# A survey of films that contain oxygen for a prescribed electron affinity

To find a crystal with an electron affinity of 4.599 eV, within 0.100 eV, among 12 films that contain oxygen, the candidates are calculated successively with WC in SIESTA 5.4.2. The structures used here are those obtained from a previous relaxation with PBEsol. The table below lists the band gap of each candidate, taken from earlier calculations.

| candidate | crystal structure | film | band gap (eV) |
|---|---|---|---|
| ZnO(100) | P4_2/mnm | 8.3 Å | 1.4 |
| TaCrO4(100) | Pmn2_1 | 9.1 Å | 0.3 |
| CdSe2O5(001) | C2/c | 13.1 Å | 3.0 |
| ZrHfO4(001) | P2_1 | 5.2 Å | 3.4 |
| SrWO4(001) | I4_1/a | 5.9 Å | 4.5 |
| Y10Se2O13(100) | – | 11 Å, Se at the surface | 1.2 |
| Sr2TiO4(001) | I4/mmm | 18.8 Å | 1.9 |
| MgSiO3(100) | C2/m | 15.5 Å | 3.2 |
| LiIO3(10-10) | P6_3 | 4.7 Å | 4.2 |
| Mg3Zn2O5(110) | I4/mmm | 4.2 Å | 2.0 |
| Zr3S2O4(001) | – | 8 Å, S at the surface | 1.4 |
| ZrO2(001) | – | 8 Å, O at the surface | 3.8 |

Among films that contain oxygen, a larger band gap has in earlier results mostly gone together with a smaller electron affinity. The search draws on this tendency. The search begins with MgSiO3(100), whose electron affinity is calculated to be 3.378 eV. Since the value falls short of the target, the next candidate should have a smaller band gap. The choice falls on Sr2TiO4(001) (1.9 eV), which gives 1.613 eV. The result for Sr2TiO4(001) has moved away from the target, contrary to the rule of thumb, which indicates that the band gap is not the only factor involved. The search nonetheless continues. To raise the result, the search moves to a smaller band gap, selecting TaCrO4(100) (0.3 eV). The value obtained is 4.608 eV. This identifies the crystal sought, and the search concludes after three runs.